For B2AsP (P3m1), the biaxial strain in the (0001) plane giving a density of 4.105 g/cm³, within 0.020 g/cm³, was sought. The runs used PBEsol in Quantum ESPRESSO. Runs were available for -2.4, -1.2, 0, +1.2 and +2.4 %, and only for these.

A first run was made at 0 %. It gave 4.210 g/cm³. The value so far was too high. Because stretching a crystal usually lowers its density, the next run used +1.2 %, which gave 4.117 g/cm³. Since this met the target within the tolerance, the search was complete after two runs.